Screening crystals of four elements for a target band gap

The task is to find which of 9 crystals of four elements has a band gap of 2.1 eV, within 0.1 eV. The band gap is calculated for one candidate at a time with SCAN in VASP 6.6.1.

Values of formation energy for the candidates, as obtained in earlier calculations, are collected below.

```
candidate            formation energy (eV/atom)
BaTa2Bi2O9 (I4/mmm)                       −2.55
Si2Ge3Sn2C (Pmm2)                          0.28
BaTiAl2O6 (P4/mmm)                        −2.91
Li2GaRhO4 (P-3m1)                         −1.68
BaZrAl2O6 (P4/mmm)                        −3.26
CaTiAl2O6 (P4/mmm)                        −2.98
Ta2Nb3VN6 (P3)                            −1.30
Ca2HfTiO6 (P4/mmm)                        −3.51
SrTiAl2O6 (P4/mmm)                        −2.98
```

For crystals of four elements, earlier results indicate that the band gap is mostly smaller where the formation energy is higher. This trend is used to select the next candidate.

1. The first candidate is Ta2Nb3VN6, with a calculated band gap of 0.0 eV.
2. As the result lies below the target, Ca2HfTiO6 is chosen next for its lower formation energy of −3.51 eV/atom. It yields 2.1 eV.

With this result the target of 2.1 eV is met within the tolerance, and the search among the crystals ends here.